Finding the share of O replaced by F that gives Si3GeO8 (C2/m) a chosen lattice parameter a

Here the share of O replaced by F serves as the setting to be tuned. The goal is a lattice parameter a of 8.6277 Å for Si3GeO8 (C2/m), within 0.0080 Å, as calculated with r2SCAN in the unnamed code. The available runs cover the settings 0, 4.17, 6.25 and 12.5 %. No other setting can be run.

The search begins at 6.25 %, which gives 8.5502 Å.

The value falls short of the target. A second setting, 4.17 %, is tried to see how the result responds. It gives 8.5226 Å.

The last two runs suggest, by a linear estimate, a setting of about 12.1 %. The closest available one is 12.5 %. It gives 8.6302 Å.

The result meets the target of 8.6277 Å within the tolerance. No further run is needed, and the search ends after three runs.